This search determines the biaxial strain in the (0001) plane that brings the band gap of GaIn3Se3S (P3m1) to 1.93 eV, within 0.02 eV. Calculations use PBE0@PBE and are performed in GPAW. The geometries are those obtained from an earlier relaxation with PBE+D3(BJ). Runs are available only at the following settings: -1, -0.5, 0, +0.5 and +1 %.

At 0 %, the calculated value is 1.72 eV. The value is too low, and the direction of change is not yet known. A second run at +1 % gives 1.49 eV. The last two results, joined by a straight line, put the target near −0.91 %. The run is made at −1 %, the closest available setting, and gives 1.94 eV. The tolerance is met. No further runs are made.